The task was to identify which of 11 crystals of the Cu3Au type that contain rhodium has a longitudinal speed of sound of 6.2 km/s within 0.1 km/s. The longitudinal speed of sound was computed successively for individual candidates with PET-OMAD-S in UPET 0.3.1. For each candidate, the mean nearest-neighbour distance is already available from earlier calculations and is given in the table below.

```json
[
  {"candidate": "TiRh3", "mean nearest-neighbour distance (Å)": 2.685},
  {"candidate": "TaRh3", "mean nearest-neighbour distance (Å)": 2.718},
  {"candidate": "RhRu3", "mean nearest-neighbour distance (Å)": 2.664},
  {"candidate": "Au3Rh", "mean nearest-neighbour distance (Å)": 2.827},
  {"candidate": "CuRh3", "mean nearest-neighbour distance (Å)": 2.644},
  {"candidate": "ZrRh3", "mean nearest-neighbour distance (Å)": 2.758},
  {"candidate": "PdRh3", "mean nearest-neighbour distance (Å)": 2.688},
  {"candidate": "RhIr3", "mean nearest-neighbour distance (Å)": 2.699},
  {"candidate": "PtRh3", "mean nearest-neighbour distance (Å)": 2.695},
  {"candidate": "AgRh3", "mean nearest-neighbour distance (Å)": 2.717},
  {"candidate": "Al3Rh", "mean nearest-neighbour distance (Å)": 2.720}
]
```

Earlier results establish a tendency within crystals of the Cu3Au type that contain rhodium: those with a larger mean nearest-neighbour distance mostly have a lower longitudinal speed of sound. The candidates were chosen with this in mind.

The search started with ZrRh3, whose longitudinal speed of sound comes out as 5.6 km/s.

To raise the result, we selected a crystal with a smaller mean nearest-neighbour distance: Al3Rh, at 2.720 Å. Its calculation yields 6.2 km/s.

As this value matches the target within the tolerance, the search ends with this crystal, after two runs in total.